The target is a volume per atom of 10.694 Å³ for Hf4Ti3N7 (R-3m), with a tolerance of 0.010 Å³. The setting varied is the strain along [0001] under uniaxial stress. Each run uses PBEsol in the unnamed plane-wave code. Calculations are available only at 0, +1.5, +3 and +4.5 %.

A first calculation at +4.5 % yields 10.739 Å³. A result that is too high calls for a change of setting. The change is chosen because stretching a crystal usually gives it more volume. +1.5 % is taken next. It yields 10.604 Å³.

The straight line through the last two points gives +3.5 %. The nearest possible setting is +3 %. There the value is 10.670 Å³. Settings +3 % and +4.5 % are neighbours. One result lies above 10.694 Å³, the other below it. Both are outside the tolerance. The closer result belongs to +3 % and is 10.670 Å³. A linear estimate places the target at about +3.5 %.